We want the strain along [110] under uniaxial stress that brings the density of Fe2CoNi (P4mm) to 8.162 g/cm³, allowing 0.008 g/cm³ either way. Calculations with MEAM in LAMMPS settle this. The settings we can compute are limited to 0, +1.5, +3 and +4.5 %.

We start at +3 %, which gives 8.141 g/cm³. With the value too low at this point, the physics helps: stretching a crystal usually lowers its density. Following that, the next setting is 0 %, which gave 8.212 g/cm³. A straight line through the last two runs reaches the target at about +2.1 %. The nearest available setting is +1.5 %, which gives 8.180 g/cm³. The search ends without a match. Results for +1.5 % and +3 %, two neighbouring settings, fall on either side of 8.162 g/cm³, and neither is close enough. The nearest is +1.5 %, which gave 8.180 g/cm³. Interpolating linearly between them gives about +2.2 % for the target.